So, for ZnTe (P6_422): which strain along [0001] under uniaxial stress brings its mean nearest-neighbour distance to 2.667 Å, to within 0.001 Å? We'll work it out with WC, using GPAW 26.7.0. Keep in mind that the choices are 0, +0.75, +1.5 and +2.25 %. We can't do a run at any other setting.

Starting at +0.75 %, we get 2.663 Å. The value so far is too low, and we know that stretching a crystal usually moves its atoms apart. That points us to +2.25 %, which gives 2.669 Å.

The linear estimate from the last two runs puts the target at about +1.75 %. At +1.5 %, the nearest option, we get 2.666 Å. This is close enough to 2.667 Å, within the tolerance, so the search is done after three runs.